# Searching crystals with the rock-salt structure for a wanted maximum zone-centre phonon frequency without LO shift

The question was which of these 17 crystals with the rock-salt structure has a maximum zone-centre phonon frequency without LO shift of 227.2 cm⁻¹, give or take 10.0 cm⁻¹. I ran the candidates one by one with PBE in SIESTA 5.4.2.

These are the bulk moduli from earlier calculations, one per candidate.

```json
[
  {"candidate": "ScSb", "bulk modulus (GPa)": 67.0},
  {"candidate": "LaS", "bulk modulus (GPa)": 81.7},
  {"candidate": "TaC", "bulk modulus (GPa)": 330.3},
  {"candidate": "ScBi", "bulk modulus (GPa)": 59.5},
  {"candidate": "LaSe", "bulk modulus (GPa)": 72.9},
  {"candidate": "SrO", "bulk modulus (GPa)": 93.8},
  {"candidate": "TiC", "bulk modulus (GPa)": 251.7},
  {"candidate": "ScAs", "bulk modulus (GPa)": 86.8},
  {"candidate": "YBi", "bulk modulus (GPa)": 56.8},
  {"candidate": "LaTe", "bulk modulus (GPa)": 57.7},
  {"candidate": "GaN", "bulk modulus (GPa)": 195.8},
  {"candidate": "MoC", "bulk modulus (GPa)": 335.9},
  {"candidate": "TiN", "bulk modulus (GPa)": 276.6},
  {"candidate": "ZrC", "bulk modulus (GPa)": 223.0},
  {"candidate": "PbSe", "bulk modulus (GPa)": 46.6},
  {"candidate": "NbN", "bulk modulus (GPa)": 308.9},
  {"candidate": "SiSn", "bulk modulus (GPa)": 64.2}
]
```

I chose by bulk modulus. In earlier results for crystals with the rock-salt structure, crystals with a higher bulk modulus mostly have a higher maximum zone-centre phonon frequency without LO shift.

I started with LaSe, which gave 175.2 cm⁻¹. Too low. Next was SrO, with a higher bulk modulus of 93.8 GPa. The result was 207.8 cm⁻¹. That falls short. A crystal with a higher bulk modulus should help, so I ran GaN, whose bulk modulus is 195.8 GPa. It gave 222.2 cm⁻¹. This one fits, so I stopped here.